### Selecting from crystals that contain silver by mean nearest-neighbour distance

The aim is to find which of 13 crystals that contain silver has a mean nearest-neighbour distance of 2.100 Å, to within 0.040 Å. The mean nearest-neighbour distance is calculated for one candidate at a time with r2SCAN in VASP 6.6.1.

The table below gives the known mean atomic mass of every candidate.

| candidate | mean atomic mass (u) |
|---|---|
| CuAgSb2Se4 (Pmn2_1) | 91.35 |
| Zr2InAgO6 (I-42m) | 50.11 |
| ZnCuAgSnTe4 (Aem2) | 108.24 |
| CuAgHgGeSe4 (I-4) | 95.06 |
| Rb3Ag3As2 (R-3m) | 91.23 |
| CsAl2AgO4 (P-6m2) | 44.84 |
| KAgSiF6 (F-43m) | 32.12 |
| CaAg3 (I4/mmm) | 90.92 |
| CuAg2Sn (Heusler) | 99.50 |
| In3AgSe2N2 (P-4m2) | 79.79 |
| NiAg2Sn (F-43m) | 98.29 |
| Rb2YAgCl6 (Fm-3m) | 58.04 |
| LiAgO (P4/mmm) | 43.60 |

For crystals that contain silver, previous results suggest that the mean nearest-neighbour distance is mostly larger when the mean atomic mass is higher, and the candidates are chosen with this in mind.

1. The first candidate is CaAg3, with a mean nearest-neighbour distance of 3.031 Å.
2. The result exceeds the target, so a crystal with a lower mean atomic mass is needed. KAgSiF6, with 32.12 u, gives 1.915 Å.
3. The last two results, joined by a straight line, reach the target at a mean atomic mass of approximately 41.87 u. The next candidate is therefore LiAgO (43.60 u), giving 2.075 Å.

This is the crystal being sought, so the search ends here.